This section looks for the biaxial strain in the (11-20) plane at which the volume per atom of AlInO3 (R3m) comes to 11.117 Å³ (to within 0.020 Å³). The calculations use MACE-MPA-0 in MACE. Only the settings -3, -2, -1 and 0 % are available for calculation.

The search starts at 0 %. The result there is 11.226 Å³. So far the result is too high. Given that stretching a crystal usually gives it more volume, the setting on the side indicated is −2 %, and it yields 11.004 Å³.

From the last two runs, a linear estimate places the target near −1.0 %. The run at −1 %, the nearest available, yields 11.111 Å³. This is within the tolerance of the target, and the search is complete.